Suppose we need the band gap of BN (P6_3/mmc) to be 3.41 eV, within 0.01 eV. We find the strain along [11-20] under uniaxial stress that achieves this by calculating with rev-vdW-DF2 in VASP at one setting after another. Keep in mind that the search is limited to the settings 0, +0.8, +1.6 and +2.4 %, because runs can only be carried out at these.

To start, we try 0 %, which gives 3.48 eV. With the starting setting at one extreme and its result too high, the remaining options all lay in one direction. Following that direction, +0.8 % was run next and gave 3.46 eV.

The last two runs define a straight line, and it meets the target at about +2.80 %. Since +2.4 % is the nearest setting we can use, we run there and find 3.40 eV. This meets the target within the tolerance, and the search stops here. All together, three runs were made.